# Search among crystals that contain aluminium for a crystal with a prescribed Debye temperature

The question addressed was which of 15 crystals that contain aluminium attains a Debye temperature of 809.09 K, within 10.00 K. The Debye temperature was calculated successively for single candidates, using PET-OMat-S with UPET. Values of mean nearest-neighbour distance from earlier calculations are collected below for all candidates.

| candidate | structure | mean nearest-neighbour distance (Å) |
|---|---|---|
| Hf2NbAlO8 | Cmm2 | 1.985 |
| Al7Ag | Fm-3m | 2.865 |
| TiAlCoRh | Pmmm | 2.576 |
| Al2NiCu | P4/mmm | 2.519 |
| Eu2AlPd2 | Fdd2 | 2.791 |
| AlIn2As3 | I-4m2 | 2.587 |
| AlB3Bi2As2 | Cm | 2.222 |
| AlGa2SbP2 | P3m1 | 2.428 |
| Al3Ga2Sb3As2 | R3m | 2.577 |
| ScAl5N6 | R3 | 1.916 |
| AlGaInAs3 | Pmm2 | 2.527 |
| Al7Co | P2/m | 2.664 |
| AlCu8 | I4/mmm | 2.566 |
| ScAlAsP | Cc | 2.463 |
| Al4InAs2P3 | R3m | 2.417 |

The selection is guided by earlier results for crystals that contain aluminium, in which a larger mean nearest-neighbour distance mostly went with a lower Debye temperature.

AlB3Bi2As2 was calculated first, yielding a Debye temperature of 321.11 K.

Since the last result was too low, a candidate with a smaller mean nearest-neighbour distance was taken. For ScAl5N6 (1.916 Å), 811.40 K was obtained.

This crystal meets the tolerance and is recorded as the result of the search, which required two runs.